# ZnGeN2 (P2_1/c): matching a target maximum zone-centre vibration frequency by adjusting the share of Ge replaced by Si

We want to find the share of Ge replaced by Si that brings the maximum zone-centre vibration frequency of ZnGeN2 (P2_1/c) to 781.34 cm⁻¹, give or take 10.00 cm⁻¹, using PBE in the unnamed plane-wave code. Runs can be done at 0, 25, 50, 75 and 100 %, but not at any setting in between or beyond.

The search begins at 75 %, with a result of 866.32 cm⁻¹. That is too high, and one run does not show which way to go, so a second run is made at 25 %. It gives 807.06 cm⁻¹.

A linear estimate from the last two runs points to about 3 %. We use 0 %, the nearest setting we can run, and obtain 740.62 cm⁻¹. The target of 781.34 cm⁻¹ sits between the results of two neighbouring settings, 0 % and 25 %, but neither result is close enough. 25 % is the nearer of the two, with 807.06 cm⁻¹. Joining the two results with a straight line gives an estimate of about 15 %.

The table below lists every run described above, in the order in which they were made.

| share replaced (%) | max. vibration at Γ (cm⁻¹) |
|---|---|
| 75 | 866.32 |
| 25 | 807.06 |
| 0 | 740.62 |